## Finding a wanted effective hole mass among crystals that contain titanium

The task is to identify, from 10 crystals that contain titanium, a crystal whose effective hole mass equals 0.592 mₑ within 0.040 mₑ. I proceed candidate by candidate, calculating the effective hole mass with GLLB-SC in GPAW. Before these calculations, I relaxed the structures with a different method, PBE.

I begin with the band gap of the candidates, known from earlier calculations and given in the table below.

| candidate | band gap (eV) |
|---|---|
| Mg2ZrTiS6 (R3) | 2.1 |
| HfTi3O8 (Cm) | 4.0 |
| TiTl2CdTe4 (I-42m) | 1.9 |
| TiSi5C6 (P3m1) | 1.8 |
| TiZnTl2S4 (C2/m) | 1.0 |
| BaTiTe2H2 (Pmm2) | 0.6 |
| TiTl2As2S6 (P-3) | 1.6 |
| Li2TiPbO4 (I-4m2) | 1.3 |
| TiSn3TeS7 (R3m) | 0.4 |
| HfTi2GeO8 (Imm2) | 3.5 |

Earlier results for crystals that contain titanium show that those with a larger band gap mostly have a larger effective hole mass. I use this to guide the choice of the next candidate.

The search starts with TiTl2CdTe4. Its effective hole mass is 0.762 mₑ.

Since the value exceeds the target, the next candidate should have a smaller band gap. I chose TiSi5C6 (1.8 eV) and obtained 0.904 mₑ.

With TiSi5C6 the value went the wrong way, against the expected tendency. Clearly the band gap does not settle the matter alone, and the search goes on. Since the value exceeds the target, the next candidate should have a smaller band gap. I chose Li2TiPbO4 (1.3 eV) and obtained 0.833 mₑ.

The result is above the target. Moving to a smaller band gap, I took TiZnTl2S4, at 1.0 eV, which gives 0.630 mₑ.

This crystal is the one sought, and four runs were enough to find it.